Which of 13 films with (010) faces has a band gap of 2.2 eV, within 0.1 eV? The band gap is calculated for one candidate at a time, with r2SCAN in VASP 6.6.1. The mean nearest-neighbour distance of every candidate is known from earlier calculations. It is listed in the following table.

```
candidate        crystal structure    film  mean nearest-neighbour distance (Å)
W3Mo2(010)                    Fmmm   8.9 Å                                2.677
Na3In2CoO6(010)               C2/m  14.1 Å                                2.089
TaAsO(010)                  P2_1/c  11.3 Å                                2.165
Ta2O5(010)                    Cmmm   6.5 Å                                1.927
Zn2SnO4(010)                  Pbam   4.9 Å                                1.921
Ga3In2As5(010)                  Cm   6.2 Å                                2.483
LiInSe2(010)                Pna2_1   4.2 Å                                2.484
GeSnTe2(010)                    Cm  12.9 Å                                2.827
HfSnO4(010)                 P2_1/c   9.6 Å                                2.007
NbW(010)                      Cmme   4.5 Å                                2.666
ZrWSi2(010)                 Pmc2_1   5.0 Å                                2.497
Ta2W2Mo(010)                    Cm   4.5 Å                                2.601
CaC2(010)                     C2/c   8.2 Å                                1.671
```

The search was guided by earlier results for films with (010) faces. In these, the band gap is mostly smaller where the mean nearest-neighbour distance is larger. The first calculation, for CaC2(010), gives 2.5 eV. This lies above the target. A larger mean nearest-neighbour distance is needed. Zn2SnO4(010) has 1.921 Å and gives 2.2 eV. The crystal meets the condition. The search took two runs.